### Share of Te replaced by S as a means of setting the volume per atom of Cd3HgTe4 (Cm)

At what share of Te replaced by S does the volume per atom of Cd3HgTe4 (Cm) reach 26.87 Å³, within 0.50 Å³? We answer this with PBEsol calculations in VASP. Runs are limited to 0, 25, 50, 75 and 100 %, and no intermediate settings are available.

We begin at 100 %, which gives 25.00 Å³. At the extreme setting used first, the value was too low. Settings on one side are therefore the only ones left, and 50 % was tried next. It gave 29.39 Å³. The last two results define a straight line that meets the target at about 79 %. At 75 %, the nearest setting available, the value is 27.10 Å³. This agrees with the target of 26.87 Å³ within the tolerance, and the search ends after three runs.